We search 12 crystals of space group P6/mmm for a density of 5.99 g/cm³, allowing a tolerance of 0.40 g/cm³. Each candidate is treated individually with VASP at the PBE level.

The following table gives the known mean atomic mass for all candidates.

```json
[
  {"candidate": "OsO", "mean atomic mass (u)": 103.1},
  {"candidate": "NbFe2N3", "mean atomic mass (u)": 41.1},
  {"candidate": "InAg2F5", "mean atomic mass (u)": 53.2},
  {"candidate": "RbGe5", "mean atomic mass (u)": 74.8},
  {"candidate": "RhGe2", "mean atomic mass (u)": 82.7},
  {"candidate": "NaAu", "mean atomic mass (u)": 110.0},
  {"candidate": "Si7B", "mean atomic mass (u)": 25.9},
  {"candidate": "SiB3", "mean atomic mass (u)": 15.1},
  {"candidate": "AgW", "mean atomic mass (u)": 145.9},
  {"candidate": "BiSbP2", "mean atomic mass (u)": 98.2},
  {"candidate": "Hf2MnS3", "mean atomic mass (u)": 84.7},
  {"candidate": "MnIn3", "mean atomic mass (u)": 99.8}
]
```

As earlier results for crystals of space group P6/mmm show, candidates whose mean atomic mass is higher usually have a density that is higher as well. The search is steered by this trend.

The initial candidate, BiSbP2, returns a density of 6.65 g/cm³.

With the result too high, Hf2MnS3 is selected for its lower mean atomic mass (84.7 u). Its calculated value is 6.75 g/cm³.

For Hf2MnS3, the value departed from the target against expectation, so the mean atomic mass alone does not determine the outcome. The search proceeds nonetheless. With the result too high, RhGe2 is selected for its lower mean atomic mass (82.7 u). Its calculated value is 8.35 g/cm³.

Contrary to the rule of thumb, RhGe2 moved the result away from the target. Evidently the mean atomic mass does not account for everything, and the search goes on. With the result too high, InAg2F5 is selected for its lower mean atomic mass (53.2 u). Its calculated value is 6.08 g/cm³.

With this result, the desired crystal has been found after four runs in total.